Selecting from crystals of three elements by transverse speed of sound

The target is a transverse speed of sound of 2.066 km/s, with a tolerance of 0.090 km/s, among 10 crystals of three elements. Each candidate is calculated in turn with PBEsol+D3(BJ) in SIESTA 5.4.2. Each candidate's mean nearest-neighbour distance comes from earlier calculations and is shown in the following table.

| candidate | mean nearest-neighbour distance (Å) |
|---|---|
| Al3As2P (Imm2) | 2.3923 |
| SrMgO2 (P4/mmm) | 2.3813 |
| Mg3CdS4 (P-43m) | 2.4514 |
| LaAgF4 (R-3m) | 2.3801 |
| MgCdS2 (P-4m2) | 2.4585 |
| AlInP2 (P3m1) | 2.4046 |
| Cd2HgSe3 (P3m1) | 2.6040 |
| Cs4SeS4 (P-43m) | 2.8756 |
| Zn4SeS3 (P-43m) | 2.3371 |
| InAlN2 (P3m1) | 1.9495 |

For crystals of three elements, earlier results suggest that the transverse speed of sound is mostly lower where the mean nearest-neighbour distance is larger. Candidates are chosen with this in mind. First in line is Cs4SeS4, with a transverse speed of sound of 1.467 km/s. The result falls short of the target. Moving to a smaller mean nearest-neighbour distance, the next candidate is Cd2HgSe3 (2.6040 Å), which gives 1.335 km/s. The result for Cd2HgSe3 moved away from the target, against the rule of thumb, so mean nearest-neighbour distance is not all that counts. The search goes on. With the result too low, Mg3CdS4 follows, having a smaller mean nearest-neighbour distance of 2.4514 Å. It gives 2.357 km/s. A straight line through the last two results puts the target at a mean nearest-neighbour distance of about 2.4949 Å. Of the remaining candidates, MgCdS2 comes nearest (2.4585 Å), and it gives 2.135 km/s. Here the search is complete. This is the crystal that matches 2.066 km/s.